### Screening films with (10-10) faces for a target surface energy

Among 11 films with (10-10) faces, we look for one whose surface energy is 0.6 J/m², give or take 0.1 J/m², using EAM in LAMMPS to calculate one candidate after another.

Earlier calculations give the mean nearest-neighbour distance of each candidate, as listed below.

```
candidate           crystal structure    film  mean nearest-neighbour distance (Å)
TaAl(10-10)                      R-3m   6.7 Å                                2.776
W2Mo(10-10)                 CdI2 type   3.9 Å                                2.617
TaW6(10-10)                       R-3  10.3 Å                                2.707
Fe3Co3NiPd2(10-10)               P31m   3.8 Å                                2.471
Co(10-10)                         hcp   8.6 Å                                2.456
Ag2Au7(10-10)                   P-31m   8.6 Å                                2.748
NiAu(10-10)                      R-3m   5.7 Å                                2.561
Ag(10-10)                         hcp   4.9 Å                                2.830
Fe2Ni(10-10)                    P-3m1   7.0 Å                                2.435
Al(10-10)                         hcp  19.7 Å                                2.811
ZrTi2(10-10)                   P6/mmm  16.1 Å                                2.820
```

A pattern from earlier results for films with (10-10) faces helps here: those whose mean nearest-neighbour distance is larger mostly have a surface energy that is lower.

We begin with Fe2Ni(10-10). Its surface energy comes out as 1.9 J/m².

That is too high, so the next candidate should have a larger mean nearest-neighbour distance: TaW6(10-10), at 2.707 Å. It gives 2.7 J/m².

The value for TaW6(10-10) moves the wrong way, showing that more than mean nearest-neighbour distance matters. The search carries on. Since the result is too high, the search turns to ZrTi2(10-10), whose mean nearest-neighbour distance is larger at 2.820 Å. Its result is 1.4 J/m².

Since the result is too high, the search turns to Ag(10-10), whose mean nearest-neighbour distance is larger at 2.830 Å. Its result is 0.7 J/m².

This crystal meets the target, and the search stops here.